Problem: which of 12 crystals of two elements has a minimum direct gap of 1.315 eV, within 0.200 eV? We calculate the minimum direct gap one candidate at a time, with B3LYP in the unnamed plane-wave code. All crystal structures had been optimized with PBE before the calculations.

We already have the mean atomic mass for each crystal. It is shown in the table.

| candidate | mean atomic mass (u) |
|---|---|
| AlN (rock salt) | 20 |
| GeO2 (P4_2/mnm) | 35 |
| SnO2 (P4_2/nmc) | 50 |
| La2O3 (P-3m1) | 65 |
| CeO2 (rutile) | 57 |
| Si7Sn (P-43m) | 39 |
| SnO2 (P4_2/mnm) | 50 |
| FeAs2 (Pnnm) | 69 |
| AlN (zinc blende) | 20 |
| Sc2O3 (P-3m1) | 28 |
| GaAs (zinc blende) | 72 |
| ZrO2 (P4_2/mnm) | 41 |

We can use a trend found in earlier results for crystals of two elements. In these crystals, the minimum direct gap is mostly smaller where the mean atomic mass is higher. That guides our choice.

1. A first calculation for SnO2 (P4_2/mnm) yields a minimum direct gap of 2.584 eV.
2. The result exceeds the target. The next candidate should have a higher mean atomic mass. We take CeO2, whose mean atomic mass is 57 u, and obtain 4.061 eV.
3. The rule of thumb fails for CeO2. Its result lies further from the target. The mean atomic mass is only a rough guide, and we continue. We are above the target. We therefore move to a higher mean atomic mass. The candidate GaAs has 72 u and gives 1.121 eV.

This lies within the tolerance. The search therefore stops at this crystal.